The question is this. At which share of Si replaced by Al does the distance to the site's neighbours of LaIrSi3 (I4mm) reach 2.6113 Å, within 0.0010 Å? Calculations with PBEsol in VASP will answer it. The choice of setting is limited. A run can be made at 0, 3.7, 6.67 and 16.67 % only.

The search starts at 0 %, which gives 2.5432 Å. The value from the first run is too low. That run used the outermost setting, so nothing lies further in that direction. We therefore turn to 3.7 %, and obtain 2.6089 Å. Progress was made, but not enough. Moving further, to 6.67 %, we obtain 2.6116 Å. The target of 2.6113 Å is thus met. The search required three runs. An interpolation between the runs places the exact value of 2.6113 Å at about 6.34 %.